The task is to find, among 10 crystals of space group P-3m1 that contain tellurium, a crystal whose Young's modulus lies within 1.0 GPa of 65.0 GPa. Candidates are calculated one after the other with MACE-MPA-0 in MACE.

Values of the mean nearest-neighbour distance for all candidates come from earlier calculations and are shown here.

| candidate | mean nearest-neighbour distance (Å) |
|---|---|
| Mn3CdTe4 | 2.92 |
| MnZnTe2 | 2.90 |
| Y2PTe2O | 2.66 |
| In3Te2S | 2.99 |
| MgSnPb4Te6 | 3.20 |
| Pt3SnTe8 | 2.75 |
| CoNiTe4 | 2.58 |
| PdPtTe2 | 2.83 |
| CdSnPb4Te6 | 3.20 |
| Zn3Te2Se | 2.78 |

Since earlier results for crystals of space group P-3m1 that contain tellurium show that those with a larger mean nearest-neighbour distance mostly have a lower Young's modulus, the mean nearest-neighbour distance of each candidate offered a guide to where its Young's modulus would lie. For the first candidate, Mn3CdTe4, the calculated Young's modulus is 38.3 GPa. The result is too low. Turning to a smaller mean nearest-neighbour distance, the next candidate is Y2PTe2O (2.66 Å), which gives 86.4 GPa. A straight line through the last two results puts the target at a mean nearest-neighbour distance of about 2.78 Å. Of the candidates left, Zn3Te2Se comes nearest (2.78 Å), and it gives 64.7 GPa. The crystal therefore meets the condition, and no further candidates need to be checked.